## Picking out one of the crystals that contain strontium by its effective electron mass

Let's find which of 12 crystals that contain strontium reaches an effective electron mass of 0.18 mₑ, within 0.02 mₑ. The effective electron mass of each candidate comes from LDA in SIESTA, one at a time. One thing to keep in mind: the structures were relaxed beforehand with a different method, r2SCAN. Each candidate's minimum direct gap is already known from earlier calculations, and the table shows them.

```
candidate           structure  minimum direct gap (eV)
SrCaC2O6               Pmc2_1                    4.686
SrGa2Se4                 Cccm                    1.948
BaSrHf2O6              P4/mmm                    3.758
BaSrZr2O6              P4/mmm                    3.378
Sr2Ca2BiSbO              I4mm                    0.963
SrZrO3       cubic perovskite                    3.491
BaSrZr2O6                Imm2                    3.419
Ba2Sr2P2O              I4/mmm                    0.598
SrAl2B2O7                 R32                    4.603
BaSrHfSnO6               Pmmm                    3.356
Sr2ScNbO6              P4/mmm                    0.856
SrZrO3                   Pnma                    3.621
```

So for crystals that contain strontium, the earlier results suggest a rule: when the minimum direct gap is larger, the effective electron mass is mostly larger too. We use that to pick candidates.

1. For the first run we take SrAl2B2O7 and get 0.54 mₑ.
2. Since that's too high, we look for a smaller minimum direct gap. For BaSrHfSnO6 the minimum direct gap is 3.356 eV, and the result is 0.35 mₑ.
3. If we draw a straight line through the last two points, the target sits at a minimum direct gap near 2.240 eV. The closest remaining candidate is SrGa2Se4, at 1.948 eV, which gives 0.33 mₑ.
4. The value is above the target, so we move to Sr2Ca2BiSbO, with its smaller minimum direct gap of 0.963 eV. It gives 0.17 mₑ.

So this crystal is the match, and the search ends after four runs.